# Finding the share of P replaced by As that gives CaHgP (P-62m) a chosen mean nearest-neighbour distance

The aim here is a mean nearest-neighbour distance of 2.9190 Å for CaHgP (P-62m), to within 0.0030 Å, by adjusting the share of P replaced by As. Each trial is a calculation with PET-MAD-S 1.6 in UPET 0.3.1. The calculations can only be carried out at a fixed set of settings, namely 0, 33.3, 66.7 and 100 %.

At 100 %, the starting point, the result is 2.9587 Å. The first run already used a setting at one end of the available range, and its result came out too high. That leaves only settings on one side to try, so the next run uses 66.7 %. It gives 2.9349 Å.

Drawing a straight line through the two most recent results points to about 44 %. We take the closest setting, 33.3 %, and get 2.9191 Å. This is close enough to the target of 2.9190 Å, so the search stops after three runs.